Finding the biaxial strain in the (001) plane that gives FeCoNiPt (Pmmm) a chosen mean nearest-neighbour distance

The aim is to find the biaxial strain in the (001) plane that gives FeCoNiPt (Pmmm) a mean nearest-neighbour distance of 2.5525 Å, to within 0.0040 Å. Runs with SevenNet-l3i5 in SevenNet 0.13.0 settle the question. Runs are available only at the following settings: -1.6, -0.8, 0, +0.8 and +1.6 %.

A first run at -1.6 % yields 2.5114 Å. At this point the value is too low. We know that stretching a crystal usually moves its atoms apart. Following that, the next choice is 0 %, and the result is 2.5522 Å. This result is close enough to the target of 2.5525 Å, and the search stops after two runs.